# Target lattice parameter c of RuSn2 (I4/mcm) via control of pressure

Objective: find the pressure at which the lattice parameter c of RuSn2 (I4/mcm) reaches 5.78 Å within 0.01 Å. Each run is an r2SCAN calculation in VASP. Runs are available only at the following settings: 0, 5, 10, 15 and 20 GPa.

First run: setting 20 GPa, result 5.55 Å. As pressure usually shortens the lattice parameters, a value that is too low indicates on which side to continue. The next run uses 10 GPa and yields 5.65 Å.

A straight line through the last two runs reaches the target at about −3.0 GPa. The nearest available setting is 0 GPa, which gives 5.78 Å. The tolerance is met. No further runs are made.

Each run described above appears below, ordered by time of execution.

```
pressure (GPa)  c (Å)
20               5.55
10               5.65
0                5.78
```